## Locating a target bulk modulus among crystals with the half-Heusler structure

This search covers 14 crystals with the half-Heusler structure, and the aim is a bulk modulus of 149.7 GPa within 4.0 GPa. Candidates are calculated one by one with SevenNet-0 in SevenNet.

For each candidate, the mean nearest-neighbour distance is already known from earlier calculations:

```
candidate  mean nearest-neighbour distance (Å)
TiFeSb                                    2.56
PdPtSi                                    2.48
TiNiGe                                    2.46
AlInAu                                    2.77
CaMgGe                                    2.94
TiNiSb                                    2.58
CoSiGe                                    2.38
ErAgSn                                    2.91
YNiSb                                     2.76
ZrCoP                                     2.48
HfNiSi                                    2.51
LuHgSn                                    2.96
TaNiSi                                    2.44
MnNiAs                                    2.42
```

The choice draws on earlier results for crystals with the half-Heusler structure: those with a larger mean nearest-neighbour distance mostly show a lower bulk modulus. For ErAgSn, the first candidate, the bulk modulus comes out as 72.7 GPa. This is too low, so a crystal with a smaller mean nearest-neighbour distance is next: HfNiSi, with 2.51 Å. It gives 152.2 GPa. That value lies close enough to 149.7 GPa, and this crystal ends the search after two runs.